Target: a volume per atom of 29.369 Å³, within 0.800 Å³, among 14 crystals that contain phosphorus. Candidates are run one by one with rev-vdW-DF2 in Quantum ESPRESSO. Already available for all candidates is the mean atomic mass:

<table>
<tr><th>candidate</th><th>structure</th><th>mean atomic mass (u)</th></tr>
<tr><td>AlSb2PTe5</td><td>P-3m1</td><td>104.4</td></tr>
<tr><td>Ga2B2PN3</td><td>Pmm2</td><td>29.3</td></tr>
<tr><td>NbPI</td><td>P-6m2</td><td>83.6</td></tr>
<tr><td>P2S3</td><td>P2_1/c</td><td>31.6</td></tr>
<tr><td>Cd2Si2P3I3</td><td>Cm</td><td>75.5</td></tr>
<tr><td>PBr2</td><td>P-1</td><td>63.6</td></tr>
<tr><td>B3PN2</td><td>Cm</td><td>15.2</td></tr>
<tr><td>Ga2PCl</td><td>P-6m2</td><td>51.5</td></tr>
<tr><td>In2B2PN3</td><td>Pmm2</td><td>40.5</td></tr>
<tr><td>WMoP2I2</td><td>Pmc2_1</td><td>99.3</td></tr>
<tr><td>B2PN</td><td>P-3m1</td><td>16.7</td></tr>
<tr><td>GaBPN</td><td>P3m1</td><td>31.4</td></tr>
<tr><td>AlB5P6</td><td>Amm2</td><td>22.2</td></tr>
<tr><td>AlInP2</td><td>P-4m2</td><td>50.9</td></tr>
</table>

Guide for crystals that contain phosphorus, from earlier results: a higher mean atomic mass mostly comes with a larger volume per atom.

First: WMoP2I2, with a volume per atom of 22.242 Å³. The result falls short, so the search moves to a higher mean atomic mass: AlSb2PTe5 (104.4 u) yields 28.769 Å³. With this result the search is complete: this crystal meets 29.369 Å³.